**A worked search: maximum atomic spin moment across crystals that contain cobalt**

The task is to find which of 8 crystals that contain cobalt has a maximum atomic spin moment of 2.63 μB, within 0.05 μB. We shall calculate the maximum atomic spin moment with LDA (VWN) in FLEUR MaX-R8.1, taking one candidate after another. These calculations start from crystal structures that had been relaxed with another method, namely LDA. Earlier calculations provide the following values of the density of states near the Fermi level for the candidates.

```
candidate,structure,DOS within 0.2 eV of the Fermi level (states/eV per atom)
Co2B,I4/mcm,1.085
Co3Ni3Pt2,P-4m2,1.284
FeCo,CsCl type,0.864
Mn2Co4SiSb,R-3m,0.748
Fe3Co,Cmmm,1.239
Mn2Co4GeSb,R-3m,0.608
CoNi2Pd3,C2/m,1.290
Mn2CoAuO4,Pmmm,0.413
```

A helpful pattern from earlier results on crystals that contain cobalt is that a higher density of states near the Fermi level usually comes with a smaller maximum atomic spin moment. We follow it when choosing. The first candidate is Co3Ni3Pt2. Its maximum atomic spin moment comes out as 1.67 μB. Since the value is too low, we look for a lower density of states near the Fermi level. FeCo has 0.864 states/eV per atom, and its result is 2.61 μB. This is close enough, so this crystal is our answer after two runs.